We want to find the pressure at which LiCoO2 (R-3m) has a volume per atom of 7.82 Å³, to within 0.01 Å³, using PBEsol in VASP. The settings open to us are 0, 1.5, 3 and 6 GPa, and no runs are possible in between.

The search begins at 0 GPa, where the value is 7.89 Å³.

Our current value is too high. Physics points the way here: pressure lowers the volume per atom. Following that, we moved to 1.5 GPa and obtained 7.82 Å³.

This lies within the tolerance of the target, so the search ends here, after two runs.